Take 13 crystals that contain copper. We look for a formation energy of -1.34 eV/atom, with a tolerance of 0.08 eV/atom. We calculate one crystal after another with MACE-MPA-0 in MACE.

From earlier calculations, we already know the mean nearest-neighbour distance of each candidate. Here they are.

| candidate | structure | mean nearest-neighbour distance (Å) |
|---|---|---|
| TaAl5CuW | P4/mmm | 2.65 |
| VCu2Sn | Ama2 | 2.59 |
| AlCuO2 | R3m | 1.83 |
| ZnCuSn2O6 | R3 | 2.07 |
| Mg2ScCuS4 | I-42m | 2.40 |
| Cu2W | P6/mmm | 2.47 |
| Ta2InCuO6 | R32 | 2.11 |
| TiAl3Cu | P3m1 | 2.56 |
| CuMo | R-3m | 2.68 |
| Mg2CdCu3O6 | Cm | 1.99 |
| NiCu2Sn | Pm | 2.62 |
| NiCu2Sn | Heusler | 2.62 |
| ZnCu7 | P2/m | 2.57 |

Among crystals that contain copper, earlier results link the two properties. A larger mean nearest-neighbour distance mostly comes with a higher formation energy. That guides the next choice.

The search begins with VCu2Sn. Its formation energy is 0.07 eV/atom. The result is too high, so the next mean nearest-neighbour distance should be smaller. Ta2InCuO6 has 2.11 Å. It gives -2.14 eV/atom. The result is too low, so the next mean nearest-neighbour distance should be larger. Cu2W has 2.47 Å. It gives 0.33 eV/atom. The value is above the target. Next comes a crystal with a smaller mean nearest-neighbour distance: Mg2ScCuS4, at 2.40 Å. Its result is -1.26 eV/atom. This meets -1.34 eV/atom within the tolerance. So the search has found its crystal.